### Screening crystals that contain cadmium for a wanted formation energy

Out of 15 crystals that contain cadmium, we want the one with a formation energy of -0.24 eV/atom within 0.05 eV/atom. The formation energy comes from PBE calculations in VASP 6.6.1, done candidate by candidate. For each candidate, the mean nearest-neighbour distance is known from earlier calculations and is given in the following table.

```
candidate     structure  mean nearest-neighbour distance (Å)
Zn3CdTe3S          Pmm2                                2.569
ZnCd2NiSe4           Pm                                2.483
CdAg          CsCl type                                2.938
Ga2Cd3Pt3          Pmm2                                2.625
CdHg2            I4/mmm                                3.207
Mg2ZnCdO4        I4/mmm                                2.168
TaCdSb2            P3m1                                2.801
Cd3SbAs            Cmme                                2.819
Cd2SeS             Ima2                                2.601
Zn2Cd2HgSe4S         Cm                                2.528
Be2Cd2TeSe3        Pmm2                                2.410
Sr2Cd5Co5         P-6m2                                2.660
Zn2Cd2HgS5           Cm                                2.444
CaZn6CdS8         P-42m                                2.408
MgCdCo2O4          P3m1                                2.007
```

For crystals that contain cadmium, earlier results show a formation energy that is mostly higher where the mean nearest-neighbour distance is larger. We let this guide which candidate to try. Our first calculation is for CaZn6CdS8: -0.88 eV/atom. Too low. The next candidate is TaCdSb2, with a larger mean nearest-neighbour distance of 2.801 Å, and it gives 0.43 eV/atom. Drawing a straight line through the last two points, we expect the target near a mean nearest-neighbour distance of 2.600 Å. So we take Cd2SeS (2.601 Å) and get -0.62 eV/atom. Fitting a straight line to the last two results gives an estimated mean nearest-neighbour distance of 2.673 Å. Sr2Cd5Co5, at 2.660 Å, is the best match left. It yields 0.13 eV/atom. Above target, so we go to Ga2Cd3Pt3, whose mean nearest-neighbour distance is smaller at 2.625 Å. Result: -0.24 eV/atom. That is close enough to -0.24 eV/atom, and this crystal is the one we were after.